Which pressure brings the lattice parameter c of K2TeOF4 (Cmcm) to 6.5380 Å? We accept anything within 0.0100 Å. To find out, we run PBEsol in VASP 6.6.1. Nothing between the listed points is computed. The available settings are 0, 1.5, 3 and 4.5 GPa.

We start at 0 GPa. The result is 6.6223 Å. Right now we are too high. From physics, pressure usually shortens the lattice parameters. So the next run should use 3 GPa. That run gives 6.4722 Å. A linear estimate from the last two points puts the target near 1.7 GPa. We run at 1.5 GPa, the closest available setting. That gives 6.5434 Å. This is close enough to 6.5380 Å. We are done, after three runs.